To find which of 10 crystals of space group P6_3/mmc has an elastic constant C44 of 14.2 GPa within 3.0 GPa, candidates are calculated singly with SevenNet-l3i5 in SevenNet 0.13.0.

Earlier calculations provide the mean nearest-neighbour distance of all candidates. They are listed here.

```
candidate  mean nearest-neighbour distance (Å)
Ti3GaN2                                 2.2042
YGaPt2                                  2.7321
HgBiO2                                  2.4031
Ta2Al3C4                                2.0597
Ti3AlN2                                 2.2117
TiMoN2                                  2.1588
Cs3CuS                                  3.4127
Nb2Al3C4                                2.0642
Ti3InN2                                 2.2445
GaRu3                                   2.6599
```

Earlier data on crystals of space group P6_3/mmc show that the elastic constant C44 is mostly lower where the mean nearest-neighbour distance is larger. This holds for crystals of space group P6_3/mmc and directs the search.

1. Ti3InN2 comes first and gives an elastic constant C44 of 60.9 GPa.
2. Too high, so the search moves to a larger mean nearest-neighbour distance. YGaPt2, with 2.7321 Å, gives 38.1 GPa.
3. The result exceeds the target. Cs3CuS, whose mean nearest-neighbour distance is larger at 3.4127 Å, follows and gives 2.5 GPa.

Expected range for the mean nearest-neighbour distance: 2.7321 Å to 3.4127 Å, from the results so far and the search rule. Target: 14.2 GPa. No untried candidate falls inside this range. Nearest computed value: 2.5 GPa, for Cs3CuS.